## Screening crystals that contain lanthanum for a target entropy at 298 K

This section reports on a search among 10 crystals that contain lanthanum for one with an entropy at 298 K of 46.35 J/(K·mol of atoms), with a tolerance of 1.00 J/(K·mol of atoms). Each candidate is calculated in turn with PBEsol in VASP.

Earlier calculations give the following values of the mean nearest-neighbour distance for the candidates.

```
candidate,structure,mean nearest-neighbour distance (Å)
LaYV2O8,I-4m2,1.8228
K3LaY2Te6,C2/m,3.1787
LaRh2Si2,I4/mmm,2.5546
LaScP2,P4/mmm,2.8184
LaH2,fluorite,2.4213
La4Bi3Sb,Pm-3m,3.2645
La4Sb3P,Pm-3m,3.1723
LaIn,CsCl type,3.3730
LaAsO4,I4_1/a,1.8457
LaRh3B,Pm-3m,2.2868
```

Earlier results for crystals that contain lanthanum show that those with a larger mean nearest-neighbour distance mostly have a higher entropy at 298 K, and this guides the choice of candidates.

1. The first candidate is K3LaY2Te6, whose entropy at 298 K comes out as 45.06 J/(K·mol of atoms).
2. Because the result is too low, a candidate with a larger mean nearest-neighbour distance followed, namely La4Bi3Sb with 3.2645 Å. The calculated value is 46.23 J/(K·mol of atoms).

The calculation for La4Bi3Sb gave 46.23 J/(K·mol of atoms), which meets the target. This completes the search after two runs.